### Choice of biaxial strain in the (001) plane for a target strain normal to the plane in CoNiSi4 (P4/mmm)

The biaxial strain in the (001) plane at which the strain normal to the plane of CoNiSi4 (P4/mmm) equals 2.491 %, to within 0.200 %, is found by calculations in VASP 6.6.1 with PBEsol. Only the following settings are available for calculation: -2, -1, +1 and +2 %.

At -1 %, the first run yields 1.137 %. The value so far is too low. Since a crystal that is stretched in a plane usually gets thinner across it, the next run uses -2 %. It gives 2.419 %. The deviation from the target 2.491 % is within the tolerance. The search ends here.